Question: at what strain along the line at right angles to a shortest lattice vector under uniaxial stress does the work function of ReWMoS6 (single layer) reach 4.515 eV, within 0.020 eV? I answered this with r2SCAN calculations in GPAW 26.7.0. There are no runs outside -2.4, -1.2, 0, +1.2 and +2.4 %, so intermediate settings cannot be checked.

First run, at +1.2 %: 4.439 eV. Below the target, and one run cannot tell which way to move. At 0 %: 4.362 eV. The last two runs, joined by a straight line, reach the target at roughly +2.4 %. At +2.4 %, the nearest possible setting, the result is 4.515 eV. The target was 4.515 eV, and this result is within the tolerance, which ends the search.